This brief records a search among 10 silicon vacancies for a defect formation energy of 7.61 eV (tolerance 0.10 eV). Each candidate is calculated in turn with VASP at the PBE level.

The table below lists the outward shift of the neighbours of each candidate, taken from previous calculations.

```json
[
  {"candidate": "SiC", "crystal structure": "I-4m2", "defect": "Si vacancy, +1% biaxial strain in the (001) plane, cell of 31 atoms", "mean outward shift of neighbours (Å)": 0.194},
  {"candidate": "HfTiSi4", "crystal structure": "Amm2", "defect": "Si vacancy (site 1 of 4), cell of 29 atoms", "mean outward shift of neighbours (Å)": -0.043},
  {"candidate": "Si2Ge2SnC", "crystal structure": "Imm2", "defect": "Si vacancy (next to 4 Ge), cell of 29 atoms", "mean outward shift of neighbours (Å)": -0.498},
  {"candidate": "TiPtSi", "crystal structure": "I-4m2", "defect": "Si vacancy, −0.8% biaxial strain in the (001) plane, cell of 23 atoms", "mean outward shift of neighbours (Å)": 0.062},
  {"candidate": "Ni2RuMo3Si3", "crystal structure": "P3m1", "defect": "Si vacancy (next to 1 Ni and 3 Ru), cell of 35 atoms", "mean outward shift of neighbours (Å)": -0.359},
  {"candidate": "W3MoSi7Ge", "crystal structure": "Amm2", "defect": "Si vacancy (next to 1 Mo, 5 Si and 4 W), cell of 23 atoms", "mean outward shift of neighbours (Å)": -0.028},
  {"candidate": "ZrTiSi4", "crystal structure": "F222", "defect": "Si vacancy (next to 9 Si, 2 Ti and 3 Zr), cell of 35 atoms", "mean outward shift of neighbours (Å)": -0.012},
  {"candidate": "HfTi2TaSi8", "crystal structure": "Pm", "defect": "Si vacancy (site 4 of 8), cell of 23 atoms", "mean outward shift of neighbours (Å)": -0.027},
  {"candidate": "Co3NiSi8", "crystal structure": "Pmmm", "defect": "Si vacancy (next to 3 Co, 1 Ni and 6 Si), cell of 23 atoms", "mean outward shift of neighbours (Å)": -0.016},
  {"candidate": "Pt2Si", "crystal structure": "I4/mmm", "defect": "Si vacancy, cell of 23 atoms", "mean outward shift of neighbours (Å)": -0.035}
]
```

For silicon vacancies, previous results indicate that the defect formation energy is mostly higher where the outward shift of the neighbours is larger. The choice of candidates is guided accordingly. The Si vacancy in Co3NiSi8 is calculated first. Its defect formation energy is 2.07 eV. Being too low, the last result points to a larger outward shift of the neighbours. The Si vacancy in SiC, with 0.194 Å, is calculated next and gives 7.59 eV. This crystal therefore meets the requirement, and the search concludes after two runs.